Matching a target minimum direct gap within crystals that contain magnesium

Calculations with PBE+D3 in Quantum ESPRESSO 7.5 are used, one candidate at a time, to find which of 10 crystals that contain magnesium reaches a minimum direct gap of 4.78 eV, allowing 0.10 eV. All structures were first relaxed with PBEsol, and the properties were then calculated on those geometries. The candidates are listed below together with their known mean atomic mass.

```
candidate	mean atomic mass (u)
Mg2TeS (P3m1)	52.1
MgAl2O4 (spinel)	20.3
Mg2SiO4 (Pbam)	20.1
MgCd2Te3 (Imm2)	105.3
MgZn2Te3 (P3m1)	89.6
Mg3P2 (P-3m1)	27.0
Mg2SiO4 (Pnma)	20.1
MgO (wurtzite)	20.2
Mg2GeSnN4 (Pc)	37.0
MgPb3Te2Se2 (P3m1)	132.4
```

The choice is guided by earlier results for crystals that contain magnesium, in which the minimum direct gap mostly falls as the mean atomic mass rises. First to be calculated is Mg2TeS, which comes out at 1.54 eV. To bring the result up, a crystal with a lower mean atomic mass is needed, and Mg2SiO4 (Pbam), with a mean atomic mass of 20.1 u, gives 4.71 eV. The value is close enough to the target of 4.78 eV, so the search ends with this crystal.